Using FLEUR at the LDA level, we calculate the band gap of 8 crystals that contain indium one at a time until a value of 0.80 eV, within 0.03 eV, is found. The geometries used here were obtained from earlier relaxations with r2SCAN.

The table below lists the previously known mean atomic mass of each candidate.

```
candidate,structure,mean atomic mass (u)
InAuPd2Sn,P3m1,128.67
Y2ScIn5N8,Pm,56.81
AlGaIn2As3P,Cm,72.76
AlGaIn2AsP3,Cm,61.77
AlInAsP,P3m1,61.92
InCd2N,R-3m,88.41
ZrTiInC,P-6m2,66.48
GaInSbAs,P3m1,95.31
```

Earlier results for crystals that contain indium indicate that those with a higher mean atomic mass mostly have a smaller band gap, and this trend guides the choice of candidates.

The search starts with AlGaIn2As3P, yielding 0.27 eV. Since the result lies below the target, the next candidate should have a lower mean atomic mass. The choice is Y2ScIn5N8 (56.81 u), giving 0.77 eV. As this matches the target within the tolerance, the crystal sought has been found and the search terminates.